### Looking among films with (110) faces for a set electron affinity

Of 12 films with (110) faces, one is sought whose electron affinity is 1.2 eV, within 0.1 eV. Runs use PBEsol in SIESTA, one candidate after another.

Values of band gap for the candidates come from earlier calculations and are given below.

<table>
<tr><th>candidate</th><th>crystal structure</th><th>film</th><th>band gap (eV)</th></tr>
<tr><td>ZrPtSn2Te8(110)</td><td>–</td><td>11 Å, Zr at the surface</td><td>0.244</td></tr>
<tr><td>ScCoTe(110)</td><td>half-Heusler</td><td>8.4 Å</td><td>0.193</td></tr>
<tr><td>GaAlN2(110)</td><td>P4/mmm</td><td>6.2 Å</td><td>0.401</td></tr>
<tr><td>HgS(110)</td><td>zinc blende</td><td>22.9 Å</td><td>0.268</td></tr>
<tr><td>GaAgSe2(110)</td><td>I-42d</td><td>4.3 Å</td><td>2.275</td></tr>
<tr><td>Cs2PtH6(110)</td><td>Fm-3m</td><td>9.4 Å</td><td>3.866</td></tr>
<tr><td>Sn2H(110)</td><td>–</td><td>9 Å, H-capped, H at the surface</td><td>0.425</td></tr>
<tr><td>RbBr(110)</td><td>rock salt</td><td>19.4 Å</td><td>3.942</td></tr>
<tr><td>GaBi(110)</td><td>zinc blende</td><td>9.0 Å</td><td>0.154</td></tr>
<tr><td>BaTe(110)</td><td>rock salt</td><td>9.8 Å</td><td>2.025</td></tr>
<tr><td>Sc2GaN3(110)</td><td>I4/mmm</td><td>4.4 Å</td><td>1.252</td></tr>
<tr><td>InP(110)</td><td>zinc blende</td><td>22.8 Å</td><td>1.024</td></tr>
</table>

In earlier results for films with (110) faces, the electron affinity was mostly smaller where the band gap was larger. This rule, limited to films with (110) faces, informs the selection.

1. For ZrPtSn2Te8(110), the first candidate, the electron affinity is 4.6 eV.
2. Too high. The next candidate should have a larger band gap, so Cs2PtH6(110) (3.866 eV) is tried. It gives 1.2 eV.

That result meets the target of 1.2 eV, and the search stops after two runs.